Calculations with PBE+D3, performed in SIESTA, are used to locate the strain along [100] under uniaxial stress at which Ga4As3P (Amm2) has a minimum direct gap of 0.405 eV, within 0.010 eV. The geometries were not optimised in these calculations but taken from an earlier relaxation with PBE. Within this study, a crystal can be computed at 0, +1.2, +2.4 and +3.6 % only.

The search begins at 0 %, where the result is 0.571 eV. Since the first run already used an extreme setting and its result came out too high, there was no choice about the direction of the next step. That step was +1.2 %, with a result of 0.494 eV. A linear estimate from the two most recent results points to roughly +2.6 %. The closest setting that can be used is +2.4 %, and it yields 0.407 eV. The value is acceptably close to 0.405 eV, and no further runs are required.